**Matching a wanted Debye temperature with one of the crystals that contain manganese**

Suppose we need a Debye temperature of 339.5 K, within 10.0 K, and have 9 crystals that contain manganese to choose from. Using PET-OMat-S in UPET 0.3.1, we calculate the Debye temperature of one candidate after another.

Each candidate's volume per atom is known from earlier calculations and is shown below.

\begin{tabular}{lr}
\hline
candidate & volume per atom (Å³) \\
\hline
YHf3Mn3Ge6 (P6mm) & 17.8 \\
MnPd2Ru (Pmmm) & 14.6 \\
Mn2HgPb (P4/mmm) & 20.4 \\
LiMnSnO4 (Pmc2\_1) & 11.7 \\
Sr3Mn2O8 (R-3m) & 14.2 \\
Mn6GaGe (P4/mmm) & 12.2 \\
MnCd3S4 (Amm2) & 25.0 \\
Mn2Fe3Co (P3m1) & 10.3 \\
MnCd4Te4Se (R3m) & 34.1 \\
\hline
\end{tabular}

For crystals that contain manganese, earlier results suggest that the Debye temperature is mostly lower when the volume per atom is larger. We let this guide the search. We start with Mn2Fe3Co. Its Debye temperature comes out as 543.4 K. This lies above the target. A crystal with a larger volume per atom comes next, namely Mn2HgPb (20.4 Å³), and the result is 106.2 K. Draw a straight line through the last two results: it reaches the target at a volume per atom of about 15.0 Å³. Among those left, MnPd2Ru with 14.6 Å³ is nearest. Its result is 342.8 K. So this is the crystal we wanted, found after three runs.